Finding which of the crystals that contain scandium reach a wanted minimum direct gap

This section asks which of 10 crystals that contain scandium reaches a minimum direct gap of 4.2 eV, to within 0.1 eV. Candidates are calculated one by one with PBEsol in SIESTA. The geometries used here come from an earlier relaxation with LDA.

The table below gives the known mean atomic mass for every candidate.

```
candidate,structure,mean atomic mass (u)
ScZnInO4,R3m,41.3
La2YScO6,P4/mmm,50.8
ScTaSi2O8,I-4m2,34.2
KScO2,R-3m,29.0
Sc2GaInO6,P-3m1,37.0
Y6ScInN8,C2/m,50.3
ScInO3,R-3,41.6
ScNbO4,P-4m2,33.6
ScIn3O6,R3,48.5
ScInN2,P3m1,46.9
```

The choice of candidates rests on earlier results for crystals that contain scandium. In these, the minimum direct gap is mostly smaller where the mean atomic mass is higher.

The first calculation is for ScIn3O6. It yields a minimum direct gap of 2.4 eV.

A result that is too low calls for a lower mean atomic mass. The candidate ScTaSi2O8 has 34.2 u. It yields 4.0 eV.

Line through the last two results: mean atomic mass ≈ 32.4 u. Nearest candidate left is ScNbO4 at 33.6 u. It gives 2.2 eV.

The result for ScNbO4 moved away from the target, against the rule of thumb. The mean atomic mass is therefore not all that counts. Being below the target, this calls for a candidate with a lower mean atomic mass. KScO2, at 29.0 u, gives 4.1 eV.

The result meets the target of 4.2 eV within the tolerance. This crystal is the one sought, and the search ends after four runs.